I looked for the biaxial strain in the (100) plane at which the refractive index of Ba2HfTiO6 (Amm2) hits 2.255 (tolerance 0.004), using PBEsol in VASP. Runs are only available at -2.4, -1.2, 0, +1.2 and +2.4 %.

I started at 0 % and got 2.273. Too high, but one run can't show which way to move. A second run at -1.2 %: 2.294. A linear estimate from the last two runs points to about +1.0 %, so I ran the nearest setting, +1.2 %: 2.254. That meets the target of 2.255 within the tolerance, so no further runs are needed.